The search covers 8 crystals that contain strontium and seeks a Fermi velocity of 5.648 ×10⁵ m/s, within 0.100 ×10⁵ m/s, using PBEsol in FLEUR MaX-R8.1 for one candidate after another. The geometries rest on a prior relaxation with r2SCAN, a different method from the one used for the values. The candidates and their known mean atomic masses are as follows.

```
candidate,structure,mean atomic mass (u)
SrGa2,P6/mmm,76
SrMg,CsCl type,56
SrHg,CsCl type,144
SrIn,CsCl type,101
SrZrPI,R3m,84
SrCd,CsCl type,100
SrTl,CsCl type,146
SrMg3,Fm-3m,40
```

In earlier results for crystals that contain strontium, the Fermi velocity is mostly higher when the mean atomic mass is higher. The candidates are chosen with this in mind. The first candidate is SrTl. Its Fermi velocity is 7.760 ×10⁵ m/s. That is too high, so the next candidate has a lower mean atomic mass: SrIn, with a mean atomic mass of 101 u. It gives 7.524 ×10⁵ m/s. The value is too high, so SrMg, with a lower mean atomic mass of 56 u, comes next and gives 4.671 ×10⁵ m/s. The last two results, joined by a straight line, point to a mean atomic mass of about 71 u. SrGa2 (76 u) lies nearest and gives 5.731 ×10⁵ m/s. This crystal meets the target of 5.648 ×10⁵ m/s, so no further candidate follows.